LaAlO3 (R-3c): the share of Al replaced by Ru that gives a chosen lattice parameter c

At which share of Al replaced by Ru does the lattice parameter c of LaAlO3 (R-3c) come to 13.2693 Å? The tolerance is 0.0040 Å. Runs are done with PET-OMat-S in UPET 0.3.1. The available settings are 0, 7.14, 12.5 and 25 %. No others can be run.

Starting point: 0 %. Result: 13.1884 Å. An extreme setting was used for the first run. The value it gave was too low. The search can only move one way from there. 12.5 % came next. It gave 13.2171 Å. The last step went the right way but not far enough. The next run is at 25 %. It gives 13.2702 Å. This is within the tolerance. The search ends here.

Here are the runs, in the order in which they were done.

```
share replaced (%)    c (Å)
0                   13.1884
12.5                13.2171
25                  13.2702
```